Goal: find the biaxial strain in the (110) plane that gives ScSb (rock salt) a Fermi velocity of 6.853 ×10⁵ m/s, to within 0.008 ×10⁵ m/s. Method: LDA in Elk. The structures used here come from an earlier relaxation with PBEsol. Only -1, -0.5, 0, +0.5 and +1 % can be used as settings.

The search begins at 0 %, where the value is 6.786 ×10⁵ m/s. Too low. With one point the direction is unclear. A second run at +0.5 % gives 6.740 ×10⁵ m/s. Draw a straight line through the last two points. It hits the target near −0.73 %. The next run is at −0.5 % and gives 6.821 ×10⁵ m/s. The linear estimate from the last two runs is about −0.90 %. We take −1 %, the closest available setting. The result is 6.854 ×10⁵ m/s. This meets the target of 6.853 ×10⁵ m/s. The search took four runs.